We searched 16 crystals that contain magnesium for a mean nearest-neighbour distance of 2.6028 Å (within 0.0400 Å). The mean nearest-neighbour distance of each candidate was computed in turn with PW91 in SIESTA 5.4.2.

We start from the mean atomic mass, known in advance for all candidates:

\begin{tabular}{lrr}
\hline
candidate & structure & mean atomic mass (u) \\
\hline
Li2MgPb & P6\_3/mmc & 61.3 \\
Mg5Zn3O8 & R3m & 27.9 \\
CaMg2Bi2 & P-3m1 & 101.3 \\
Mg3Sb2 & P-3m1 & 63.3 \\
MgSiP2 & I-42d & 28.6 \\
MgCdTe2 & R3m & 98.0 \\
Na2Mg2SiSe & Pmm2 & 33.6 \\
Mg3As2 & P-3m1 & 44.6 \\
MgZrAl2O6 & P4/mmm & 26.5 \\
Mg3P2 & P-3m1 & 27.0 \\
MgSe & wurtzite & 51.6 \\
MgHg4Te2Se3 & R3m & 131.9 \\
MgAlIr2 & Heusler & 108.9 \\
Mg3Bi2 & P-3m1 & 98.2 \\
MgZn3O4 & Amm2 & 35.6 \\
La12Mg2InPb & P1 & 127.3 \\
\hline
\end{tabular}

We are guided by earlier results for crystals that contain magnesium, in which a higher mean atomic mass mostly came with a larger mean nearest-neighbour distance.

We begin with Mg5Zn3O8, whose mean nearest-neighbour distance comes out at 2.1406 Å. The value lies below the target, so we move to Mg3Sb2, whose higher mean atomic mass of 63.3 u should help. It gives 2.9137 Å. From a linear estimate based on the last two results, the target corresponds to a mean atomic mass near 49.1 u. The closest remaining candidate is MgSe (51.6 u), which yields 2.6092 Å. This is within the tolerance of the target value, so this crystal is the one we were looking for, found after three runs.